**Finding a chosen band gap in one of the crystals of space group I4/m**

Goal: find among 9 crystals of space group I4/m one with a band gap of 1.54 eV within 0.10 eV. Candidates are calculated one after another using optB88-vdW in SIESTA.

Table of formation energies, one per candidate, from earlier calculations:

```
candidate   formation energy (eV/atom)
Ba2NbBiO6                      -2.8533
ZrHf4N5                        -2.1477
Sr2HfSnO6                      -3.1611
Sr2ZrSnO6                      -3.1301
La6GaIn8Ge                     -0.5915
ZrTi4N5                        -2.1497
Sr2NbSnO6                      -2.8612
ZrW4N5                         -0.6544
Sr2TiSnO6                      -3.0532
```

The search relies on earlier results for crystals of space group I4/m. In these, the band gap is mostly smaller where the formation energy is higher.

Candidate 1 is La6GaIn8Ge. The calculated band gap is 0.00 eV. Too low. So the next pick has a lower formation energy. ZrTi4N5, with -2.1497 eV/atom, gives 0.00 eV. The value is too low, so the search moves to a lower formation energy. Sr2ZrSnO6 has -3.1301 eV/atom, and its result is 3.53 eV. By a straight line through the last two points, the target lies at a formation energy of about -2.5774 eV/atom. The next pick is Ba2NbBiO6 (-2.8533 eV/atom), which gives 2.34 eV. End of search. The formation energy of the wanted crystal should be between -2.8533 eV/atom and -2.1497 eV/atom. That estimate rests on the results and on the search rule. No untried candidate falls in this range. The closest result came from Ba2NbBiO6: 2.34 eV. Total: four runs.